Screening crystals that contain lanthanum for a specified effective hole mass

One candidate at a time, the effective hole mass of 9 crystals that contain lanthanum is calculated with LDA in CP2K until one comes to 1.2 mₑ, within 0.1 mₑ. Before these calculations, all structures were relaxed with PBE. Candidates and their band gap, from prior calculations:

| candidate | structure | band gap (eV) |
|---|---|---|
| LaY3B4O12 | R32 | 4.495 |
| LaGaO3 | R-3c | 3.138 |
| RbLaZr2O6 | Amm2 | 3.035 |
| LaYSc2O6 | P-3m1 | 3.075 |
| LaYZnO4 | I4mm | 0.543 |
| La2MgO4 | I4/mmm | 2.329 |
| KLaZr2O6 | Amm2 | 3.111 |
| La2O3 | Ia-3 | 3.380 |
| LaTlCdMoO6 | F-43m | 1.913 |

Among crystals that contain lanthanum, a larger band gap mostly goes with a larger effective hole mass, according to earlier results. The search uses this.

The first candidate is La2O3, with a calculated effective hole mass of 1.7 mₑ.

The value is above the target, so La2MgO4 comes next. Its band gap, 2.329 eV, is smaller, and its result is 1.9 mₑ.

With La2MgO4, the result went the wrong way, so the band gap is not all that counts. The search goes on from here. Since the value is above the target, a candidate with a smaller band gap follows: LaYZnO4, at 0.543 eV. Result: 0.7 mₑ.

The value is below the target, so LaTlCdMoO6 comes next. Its band gap, 1.913 eV, is larger, and its result is 1.2 mₑ.

The target value 1.2 mₑ is met by this crystal, and the search stops.